### Search among single layers for a given ionisation energy

Of 13 single layers, the one whose ionisation energy equals 7.782 eV to within 0.060 eV is to be identified. Calculations are done singly, with PBE0@PBE using GPAW 26.7.0. All calculations start from geometries relaxed with PBE. The candidates and their band gap, as obtained in earlier calculations, are as follows.

| candidate | band gap (eV) |
|---|---|
| Bi3SbTe6 | 1.84 |
| SnS2 | 3.08 |
| Ga2In4Se3S3 | 2.92 |
| Ge4TeSe3 | 2.06 |
| BiSbTeSe2 | 1.87 |
| WMoTe4 | 2.21 |
| AlGa2Se2S | 3.64 |
| Bi4Te3Se3 | 1.94 |
| As2Te3 | 1.53 |
| WMoS4 | 2.97 |
| GaInTe2 | 2.67 |
| WMoSe4 | 2.68 |
| GaInSe2 | 2.95 |

In earlier work on single layers, crystals with a larger band gap have mostly shown a higher ionisation energy. The next candidate is chosen with this in mind. For GaInTe2, the first candidate, the calculation gave 6.053 eV. Too low. Following the rule of thumb, SnS2 was chosen next for its larger band gap of 3.08 eV, and it gave 7.750 eV. This identifies the crystal in question, and no further candidates were examined.